## Finding a target volume per atom among crystals of space group P2/m

Among 12 crystals of space group P2/m, we looked for one with a volume per atom of 13.49 Å³, within 0.30 Å³. The volume per atom was calculated with SevenNet-0 in SevenNet 0.13.0, candidate by candidate. We already had the mean atomic mass of all candidates. Here it is.

```
candidate   mean atomic mass (u)
HfTiTaNbN4                    70
CoNiPd2                       83
ZrNb3O8                       41
TaNb3Se8                      91
HfMo3N4                       65
Au2PdPt                      174
Cu5Pt3                       113
Al6NiCu4Ru                    48
MnMo3N4                       50
W3Mo                         162
TiIrRu2O8                     48
TiIr3O8                       63
```

We relied on a trend seen in crystals of space group P2/m. Where the mean atomic mass was higher, the volume per atom was mostly larger too. The next candidate was picked on that basis.

We started with TiIrRu2O8. It gave 10.85 Å³.

The result was below the target. We chose CoNiPd2, whose mean atomic mass was higher at 83 u. It gave 13.42 Å³.

That was within the tolerance, so this crystal was the one sought. No more crystals were tried.